## Finding the share of Ga replaced by Al that gives Mn3Ga (Cu3Au type) a chosen lattice parameter a

For Mn3Ga (Cu3Au type), what share of Ga replaced by Al gives a lattice parameter a of 3.5907 Å within 0.0006 Å? Calculations with PBEsol, done in VASP 6.6.1, will tell us. Only a fixed set of settings is available for the runs, namely 0, 25, 75 and 100 %.

Our first calculation is at 25 %. The result is 3.5852 Å.

The result lies below the target, but from a single run the right direction is unknown. A run at 75 % gives 3.5906 Å.

The value is within the tolerance, which completes the search after two runs.